Finding a crystal with a given net spin moment per atom among crystals of space group R-3c

Which of 9 crystals of space group R-3c has a net spin moment per atom of 1.4 μB, within 0.1 μB? I calculate the net spin moment per atom with PBEsol in VASP 6.6.1, one candidate at a time. From earlier calculations I already have the volume per atom for every candidate:

| candidate | volume per atom (Å³) |
|---|---|
| ScTiO3 | 10.7 |
| Sr3LiRuO6 | 13.3 |
| Ca3LiRuO6 | 11.8 |
| YTiO3 | 11.3 |
| LaCrS3 | 19.2 |
| Sr3ZnIrO6 | 13.4 |
| NiCl3 | 18.5 |
| GdAlO3 | 10.2 |
| Sr3FeIrO6 | 13.2 |

In earlier results for crystals of space group R-3c, the net spin moment per atom mostly went down when the volume per atom went up. This guides the search.

1. My first run is for ScTiO3, and the result is 0.2 μB.
2. Below the target. A crystal with a smaller volume per atom comes next, GdAlO3 with 10.2 Å³, giving 1.4 μB.

The result lies within the tolerance, so this crystal is the one sought.